At which pressure does the lattice parameter c of ReCl6 (R-3) reach 15.8747 Å, within 0.0400 Å? Calculations with r2SCAN+rVV10 in VASP 6.6.1 answer this. Calculations are available only at the following settings: 0, 2, 4 and 6 GPa.

At 0 GPa, the result is 16.2415 Å.

So far the result is too high. It is known that pressure usually shortens the lattice parameters. The search therefore continues with 2 GPa and obtains 15.8524 Å. Here the result meets the tolerance, and the search ends.